### Target volume per atom of SiBr4 (P2_1/c): scan over strain along [001] under uniaxial stress

The task was to find the strain along [001] under uniaxial stress at which the volume per atom of SiBr4 (P2_1/c) reached 32.45 Å³, within 0.03 Å³. This was answered with calculations using rev-vdW-DF2 in VASP. Calculations were possible only at -1.5, -0.75, 0, +0.75 and +1.5 %, so the search was restricted to these settings.

We started at 0 %, which gave 32.71 Å³.

The result was too high, and it is known that stretching a crystal usually gives it more volume. The search therefore moved to -1.5 %, which gave 32.45 Å³.

With this result inside the tolerance, the search was complete after two runs.